Biaxial strain in the (0001) plane as a handle on the density of NbMoSe2S2 (P-6m2)

We look for the biaxial strain in the (0001) plane that gives NbMoSe2S2 (P-6m2) a density of 6.10 g/cm³, within 0.02 g/cm³, using PBE+D3(BJ) calculations in VASP 6.6.1. You may choose from -1.5, 0, +1.5 and +3 %, and no other settings are possible.

The first run, at 0 %, gives 5.96 g/cm³.

So far the result is too low, and it is known that stretching a crystal usually lowers its density. The search therefore continues with −1.5 % and obtains 6.10 g/cm³. The target of 6.10 g/cm³ is now met within the tolerance, and the search is complete.